**A wanted uniaxial stress for BaTiNi2Sb2 (R3m) by adjusting the strain along [0001] under uniaxial stress**

At which strain along [0001] under uniaxial stress does the uniaxial stress of BaTiNi2Sb2 (R3m) reach 1.6 GPa, within 0.2 GPa? Runs with PBEsol in VASP 6.6.1 answer this. Only the settings -2, -1, +1 and +2 % are available for calculation, and no values in between can be run.

First, +1 %: the run gives 0.8 GPa. It is known that more stretching needs more tensile stress. Because the current value is too low, the next run used +2 % and obtained 1.5 GPa. Since the result is within the tolerance, the search ends.